# Effective hole mass across crystals that contain nitrogen: search for a target value

I wanted to find which of 10 crystals that contain nitrogen has an effective hole mass of 0.82 mₑ, within 0.02 mₑ, calculating the effective hole mass for one candidate at a time with GLLB-SC in GPAW 26.7.0. I took the structures from an earlier relaxation at the HSE06 level.

The band gap of each candidate is known from earlier calculations and is listed below.

| candidate | band gap (eV) |
|---|---|
| Si2GeSn3N8 (Cm) | 2.546 |
| SiGe2Sn3N8 (Cm) | 1.814 |
| SrCa2SbN (P4/mmm) | 1.569 |
| Si3N4 (P31c) | 7.636 |
| Si3Sn3N8 (Imm2) | 3.174 |
| GaN (zinc blende) | 3.005 |
| CuCSN (R3m) | 4.110 |
| Ge3Sn3N8 (Imm2) | 1.509 |
| SrCa2AsN (P4/mmm) | 1.754 |
| AlN (wurtzite) | 6.545 |

Earlier results for crystals that contain nitrogen show that those with a larger band gap mostly have a larger effective hole mass. I use this to guide the choice.

I started with Si3Sn3N8 and obtained 0.85 mₑ.

To bring the value down, I picked Si2GeSn3N8, with a smaller band gap (2.546 eV), and got 0.82 mₑ.

This crystal is the one I was looking for.